**Target ionisation energy among films with (100) faces that contain oxygen**

The question here is which of the 12 films with (100) faces that contain oxygen comes to an ionisation energy of 5.746 eV, to within 0.100 eV. Calculations are done one candidate at a time, with r2SCAN in the unnamed plane-wave code.

The table below lists the mean nearest-neighbour distance of each candidate, taken from earlier calculations.

\begin{tabular}{lrrr}
\hline
candidate & crystal structure & film & mean nearest-neighbour distance (Å) \\
\hline
BaSrCa2Sb2O(100) & I4mm & 9.6 Å & 2.7421 \\
SiO2(100) & P4\_32\_12 & 12.6 Å & 1.5814 \\
NbAlO4(100) & P2\_1 & 14.6 Å & 1.8744 \\
Pb3O4(100) & Pbam & 17.0 Å & 2.2204 \\
Y10Se2O13(100) & – & 11 Å, Se at the surface & 2.2470 \\
Ga2O3(100) & Pbcn & 3.7 Å & 1.8948 \\
Zn2GaNO2(100) & Cmc2\_1 & 4.8 Å & 1.8973 \\
Sr2ZrSnO6(100) & P4/mbm & 5.8 Å & 2.0842 \\
ScHfTaO6(100) & P4\_2nm & 7.2 Å & 1.9515 \\
SrHfO3(100) & Pnma & 8.7 Å & 2.1054 \\
Zr5Ti5S2O18(100) & – & 10 Å, S at the surface & 1.9592 \\
Li2MgZrO4(100) & I-4m2 & 8.4 Å & 2.0422 \\
\hline
\end{tabular}

The choice was guided by earlier results for films with (100) faces that contain oxygen: where the mean nearest-neighbour distance is larger, the ionisation energy is mostly lower. First candidate: Ga2O3(100), 6.841 eV. As the result exceeds the target, the next candidate has a larger mean nearest-neighbour distance. Sr2ZrSnO6(100) (2.0842 Å) yields 5.708 eV. This crystal meets the target within the tolerance, and the search finished after two runs.